### Tuning the volume per atom of Hf2TiC2N (I4mm) by strain along [110] under uniaxial stress

For Hf2TiC2N (I4mm), the strain along [110] under uniaxial stress that gives a volume per atom of 11.213 Å³, within 0.020 Å³, is sought with MACE-MPA-0 calculations in MACE. Only the settings -4.5, -3, -1.5 and 0 % are available for runs.

A first calculation at 0 % yields 11.544 Å³. The value so far is too high. Since stretching a crystal usually gives it more volume, the next run uses −1.5 %, which gives 11.435 Å³. The last two runs, joined by a straight line, point to about −4.6 %. −4.5 % is the closest available and gives 11.226 Å³. That meets the target: at −4.5 %, the result is 11.226 Å³, against 11.213 Å³, after three runs.